## Finding the pressure that gives Ag (R-3m) a chosen lattice parameter a

Calculations with optB88-vdW in CP2K are used to find the pressure at which Ag (R-3m) has a lattice parameter a of 2.928 Å. A deviation of up to 0.004 Å is accepted. The search is limited to the settings 0, 2, 4 and 8 GPa, since runs are possible there and nowhere else.

Starting at 0 GPa, the calculation gives 2.947 Å. So far the result is too high. It is known that pressure usually shortens the lattice parameters. This points to 4 GPa as the next setting, which gives 2.908 Å. A linear estimate from the last two runs points to about 1.9 GPa. The closest setting on offer is 2 GPa. It gives 2.926 Å. That lies within the tolerance around the target of 2.928 Å. The search stops here.

For reference, the runs described so far are listed below in their original order.

```
pressure (GPa)  a (Å)
0               2.947
4               2.908
2               2.926
```